**Volume per atom of TiVO4 (Cmmm) as a function of biaxial strain in the (010) plane**

We sought the biaxial strain in the (010) plane at which the volume per atom of TiVO4 (Cmmm) reaches 10.113 Å³ within 0.010 Å³, using PBEsol calculations in Quantum ESPRESSO 7.5. Calculations are available only at the following settings: -0.5, 0, +0.5 and +1 %.

The search started at 0 % with a result of 10.030 Å³.

Because stretching a crystal usually gives it more volume, a value that is too low indicates on which side the target lies. The next run was therefore made at +0.5 % and yielded 10.111 Å³.

The result is within the tolerance, so no further runs were required.